I want to find which of 8 films that contain cadmium has a surface energy of 0.21 J/m², within 0.02 J/m². I calculate the surface energy for one candidate at a time with PBEsol in CP2K.

The mean nearest-neighbour distance for every candidate is known from previous runs. Here they are:

| candidate | crystal structure | film | mean nearest-neighbour distance (Å) |
|---|---|---|---|
| CdPbTe2(11-20) | R-3m | 4.4 Å | 2.86 |
| CdPbSe2(10-10) | P6_3mc | 3.7 Å | 2.67 |
| CdGeAs2(110) | I-42d | 6.3 Å | 2.49 |
| ZnCdO2(010) | Pmc2_1 | 12.0 Å | 2.01 |
| CdSe(11-20) | NiAs type | 8.1 Å | 2.76 |
| V2CdO6(010) | C2/m | 7.2 Å | 1.75 |
| In3Cd(0001) | P6_3/mmc | 13.5 Å | 3.25 |
| CdO(11-20) | wurtzite | 7.3 Å | 2.14 |

Earlier results for films that contain cadmium show that those with a larger mean nearest-neighbour distance mostly have a lower surface energy. I use this to choose the next candidate.

For ZnCdO2(010), the first candidate, the result is 0.84 J/m².

To bring the value down I chose CdPbTe2(11-20), whose mean nearest-neighbour distance of 2.86 Å is larger. Its result is 0.22 J/m².

This is within tolerance, so the search ends here after two runs.